This entry follows a search through 11 crystals that contain cobalt for a volume per atom of 11.0 Å³, within 0.1 Å³. Each candidate is calculated in turn with PET-OMat-S, using UPET. The candidates and their known values of mean atomic mass are listed below.

| candidate | structure | mean atomic mass (u) |
|---|---|---|
| MnFe3Co2 | P-3m1 | 56.7 |
| Li2FeCoO4 | P2/m | 24.1 |
| FeCo3 | P-3m1 | 58.2 |
| ScCo3C | Pm-3m | 46.8 |
| CoPtW6 | Pm-3 | 169.6 |
| CoCuAg | Imm2 | 76.8 |
| Mn2Al3InCo2 | Fmmm | 52.9 |
| CoNi2PtSi4 | Pm | 60.5 |
| Mn7Co | Im-3m | 55.4 |
| Ti2MnCo | P4/mmm | 52.4 |
| Co2Ni3Ru3 | P-4m2 | 74.6 |

In earlier results for crystals that contain cobalt, the ones with a higher mean atomic mass have mostly had a larger volume per atom too. We use this to pick the next candidate.

Starting with CoPtW6, we get 15.5 Å³. That is too high, so next comes a crystal with a lower mean atomic mass: Co2Ni3Ru3, at 74.6 u. It gives 12.0 Å³. From the last two results, a straight line suggests a mean atomic mass of roughly 47.5 u. We try ScCo3C (46.8 u), the nearest remaining, and get 11.0 Å³. So this is the crystal we were looking for.